The goal is a mean nearest-neighbour distance of 2.560 Å, within 0.002 Å, for FeCoNiPd (P2/m), and the setting we vary is the biaxial strain in the (001) plane. All runs use PBEsol in GPAW. The calculations can only be carried out at -0.5, 0, +0.5 and +1 %, so the answer has to come from among these settings.

The search begins at 0 %, where the value is 2.535 Å.

Our current value is too low. Physics points the way here: stretching a crystal usually moves its atoms apart. Following that, we moved to +1 % and obtained 2.559 Å.

That is close enough to the target of 2.560 Å, and no further runs are needed.